## Search over biaxial strain in the (11-20) plane for the target volume per atom of Y2NiRu3 (R-3m)

The goal is the biaxial strain in the (11-20) plane that brings the volume per atom of Y2NiRu3 (R-3m) to 16.99 Å³, with a tolerance of 0.02 Å³. The runs use PET-OMAD-S in UPET 0.3.1. Only the settings 0, +1, +2 and +3 % are available for runs.

We start at 0 % and obtain 16.62 Å³. Because stretching a crystal usually gives it more volume, a result that is too low points to +2 % as the next setting. That run gives 16.85 Å³. A straight line through the two latest results meets the target near +3.2 %, so the next run uses +3 % and returns 17.00 Å³. With the result inside the tolerance around the target of 16.99 Å³, the search finishes after three runs.